The question was which of these 13 crystals that contain tin has a band gap of 1.297 eV, give or take 0.100 eV. I ran the candidates one by one with PBE in CP2K 2026.2. Before these runs, the structures were relaxed with a different method, PBEsol. Here are the candidates with their known mean atomic masses:

```
candidate     structure  mean atomic mass (u)
Sn3O4          P4_2/mbc                    60
Ni3Ag2Sn2            Cm                    90
Mn3Sn          P6_3/mmc                    71
SiSn6O8          P6_3mc                    58
SiGe3Sn2           Imm2                    81
HfSn5N8           F-43m                    63
Na2WSnO6            R-3                    44
Ti12In2TlSn       P-6m2                    70
Ba3Ti2SnO9         Cmmm                    51
Mn2Cu4PtSnS8       Amm2                    58
Zr2HfSnO8          Pmm2                    51
Si4GeSn             P-1                    51
ScNbSn2O6        P4/mmm                    47
```

Earlier results help here. For crystals that contain tin, those with a higher mean atomic mass mostly show a smaller band gap. So the mean atomic mass guides the search. The first run was for Mn3Sn. It gave a band gap of 0.000 eV. The value was too low, so the next candidate needed a lower mean atomic mass. Ba3Ti2SnO9 has 51 u. Its result was 2.270 eV. From the last two results, a linear estimate suggests a mean atomic mass of about 60 u. So I ran Sn3O4, whose mean atomic mass of 60 u is closest. That gave 1.365 eV. That matches 1.297 eV within the tolerance. This is the one. It took three runs.